## Finding the biaxial strain in the (0001) plane that gives TaWSe2S2 (P3m1) a target mean nearest-neighbour distance

Using VASP at the PBE+D3(BJ) level, we searched for the biaxial strain in the (0001) plane giving TaWSe2S2 (P3m1) a mean nearest-neighbour distance of 2.4726 Å, within 0.0010 Å. The settings open to us are limited to -2.4, -1.6, -0.8 and 0 %.

Starting at 0 %, we obtain 2.4799 Å. Stretching a crystal usually moves its atoms apart, as is well established. With the value too high, the search moves to -1.6 % and obtains 2.4694 Å. The last two points, joined by a straight line, meet the target at about -1.11 %. We used -0.8 %, the nearest setting, which gives 2.4745 Å. No setting meets the tolerance. The target of 2.4726 Å lies between the results for the neighbouring settings -1.6 % and -0.8 %, but neither is close enough. The closer is -0.8 %, at 2.4745 Å. A straight line between the two results reaches the target at about -1.10 %.